The question is at which strain along [010] under uniaxial stress the mean nearest-neighbour distance of HfO2 (P2_1/c) reaches 2.078 Å, within 0.001 Å. I answered it with PBE calculations in Quantum ESPRESSO. I can only run the calculations at -2, -1, 0, +1 and +2 %, so the answer has to come from one of those settings.

I started at -1 % and got 2.083 Å.

So far the value is too high. We know that stretching a crystal usually moves its atoms apart, so the next setting I tried was -2 %. It gave 2.077 Å.

That falls inside the tolerance, and the search took two runs in total.

For exactly 2.078 Å, interpolation between the runs gives about -1.83 %.